We have 14 films with (11-20) faces and want one whose surface energy is 0.931 J/m², give or take 0.020 J/m². We calculate the surface energy for one candidate after another with Stillinger-Weber in LAMMPS.

Here is the mean nearest-neighbour distance for each candidate, taken from earlier calculations.

\begin{tabular}{lrrr}
\hline
candidate & crystal structure & film & mean nearest-neighbour distance (Å) \\
\hline
Cd2SeS(11-20) & P3m1 & 8.6 Å & 2.549 \\
CdS(11-20) & wurtzite & 12.6 Å & 2.526 \\
Zn2Cd3Te3S2(11-20) & R3m & 8.5 Å & 2.560 \\
ZnTe(11-20) & wurtzite & 6.4 Å & 2.642 \\
Zn3CdS4(11-20) & P3m1 & 9.8 Å & 2.357 \\
Zn3SeS2(11-20) & R3m & 7.7 Å & 2.363 \\
Zn4CdSe5(11-20) & R3m & 8.1 Å & 2.467 \\
CdHg2Se3(11-20) & P3m1 & 8.7 Å & 2.626 \\
Cd4SeS3(11-20) & P3m1 & 10.6 Å & 2.536 \\
Zn2Cd2Te3Se(11-20) & R3m & 11.1 Å & 2.636 \\
CdHg2S3(11-20) & P3m1 & 8.3 Å & 2.531 \\
Zn5Se2S3(11-20) & R3m & 7.9 Å & 2.369 \\
Zn2Cd2HgS5(11-20) & R3m & 8.1 Å & 2.427 \\
CdHgSeS(11-20) & R3m & 8.4 Å & 2.550 \\
\hline
\end{tabular}

For films with (11-20) faces, earlier results tell us something useful: when the mean nearest-neighbour distance is larger, the surface energy is mostly lower. So we let the mean nearest-neighbour distance steer the search.

We try Zn3CdS4(11-20) first and find 1.082 J/m². That is too high, so we pick a crystal with a larger mean nearest-neighbour distance: Zn4CdSe5(11-20), at 2.467 Å, which gives 0.891 J/m². If we draw a straight line through the last two points, the target sits near a mean nearest-neighbour distance of 2.444 Å. The closest remaining candidate is Zn2Cd2HgS5(11-20), at 2.427 Å, and it gives 0.924 J/m². So this is the crystal we are looking for, and we stop after three runs.